Among 12 films that contain oxygen, which one reaches an ionisation energy of 6.21 eV, to within 0.10 eV? Candidates are calculated one by one with PBEsol in SIESTA. Below, the candidates are listed with their band gap, taken from earlier calculations.

| candidate | crystal structure | film | band gap (eV) |
|---|---|---|---|
| CrO2(001) | P4_2/mnm | 5.8 Å | 0.53 |
| MgZnO2(110) | P4/mmm | 6.3 Å | 1.42 |
| YTaO4(010) | P2/c | 5.4 Å | 4.62 |
| Al2Ga2SiO8(001) | C2/m | 7.5 Å | 1.49 |
| Na2TaNbO6(11-20) | R-3 | 8.2 Å | 2.43 |
| Al3GaO6(11-20) | R-3 | 4.8 Å | 2.87 |
| AlAgO2(11-20) | P6_3/mmc | 4.3 Å | 1.57 |
| ZnGeO3(11-20) | R-3 | 5.0 Å | 2.12 |
| Li2NbSbO6(11-20) | R-3 | 10.3 Å | 2.11 |
| MgAlInO4(11-20) | R3m | 6.6 Å | 1.91 |
| CsCuO(100) | Cmcm | 8.9 Å | 0.96 |
| GeO2(0001) | P3_121 | 9.5 Å | 3.20 |

The choice is guided by earlier results for films that contain oxygen. In these, crystals with a larger band gap mostly also have a higher ionisation energy. I start with YTaO4(010), which gives 7.59 eV. That is too high, so the next candidate should have a smaller band gap: Al3GaO6(11-20), with 2.87 eV. It gives 6.96 eV. A straight line through the last two results puts the target at a band gap of about 0.79 eV. Of those left, CsCuO(100) comes nearest (0.96 eV). It gives 2.20 eV. A linear estimate from the last two results gives a band gap of about 2.57 eV. The closest remaining candidate is Na2TaNbO6(11-20) (2.43 eV). Its result is 6.27 eV. The search is complete after four runs, since this crystal is the one that was looked for.